# Which of the crystals that contain titanium has the wanted density of states near the Fermi level

Among 14 crystals that contain titanium, we search for a density of states near the Fermi level of 0.397 states/eV per atom, with a tolerance of 0.030 states/eV per atom. The density of states near the Fermi level is calculated for one candidate after another, with LDA in FLEUR. Before these calculations, the structures had been relaxed with a different method, PBEsol. The table below gives the known mean atomic mass of every candidate.

| candidate | mean atomic mass (u) |
|---|---|
| ScTi3C4 (Cmmm) | 30 |
| TiRu6Mo (P4/mmm) | 94 |
| TiAlRu2 (Heusler) | 69 |
| TiCuW2 (R3m) | 120 |
| TiRuMo2N4 (P3m1) | 50 |
| TiPdSi2 (Pmc2_1) | 53 |
| HfTiSi (half-Heusler) | 85 |
| Ti2BrNF2 (Pmmm) | 38 |
| TiH2 (I4/mmm) | 17 |
| NaTiO2 (R-3m) | 26 |
| TiTaCo6 (P-6m2) | 73 |
| TiCoCu2 (Pmmm) | 58 |
| TiWSiGe (Pmm2) | 83 |
| Ti2SnC (P6_3/mmc) | 57 |

I used a trend from earlier results for crystals that contain titanium. In these, a higher mean atomic mass mostly comes with a higher density of states near the Fermi level.

1. The search begins with Ti2SnC. Its density of states near the Fermi level is 0.459 states/eV per atom.
2. Since the result is too high, we look for a lower mean atomic mass. TiPdSi2 has 53 u. Its result is 0.435 states/eV per atom.
3. This is too high. So we pick a crystal with a lower mean atomic mass: TiRuMo2N4, with 50 u. It gives 0.445 states/eV per atom.
4. With TiRuMo2N4, we got further from the target. This does not fit the rule of thumb. The mean atomic mass is only part of the story. The search continues. Since the result is too high, we look for a lower mean atomic mass. Ti2BrNF2 has 38 u. Its result is 0.394 states/eV per atom.

This is within the tolerance. So this crystal is the one, found after four runs.